The target is a volume per atom of 22.034 Å³ for NbWTe2Se2 (P3m1), with an accepted deviation of 0.040 Å³. The required biaxial strain in the (0001) plane is found from a series of LDA calculations in VASP 6.6.1. Only the settings -3, -2, -1 and 0 % are available for runs.

Starting at 0 %, the first result is 22.347 Å³. The value obtained so far is too high. Since stretching a crystal usually gives it more volume, the next run is made with -2 %, which gives 21.736 Å³. A linear estimate places the target at about -1.0 %. Since -1 % is the nearest setting available, the next run is made there, with a result of 22.025 Å³. The search therefore ends, the target of 22.034 Å³ having been reached within the tolerance after three runs.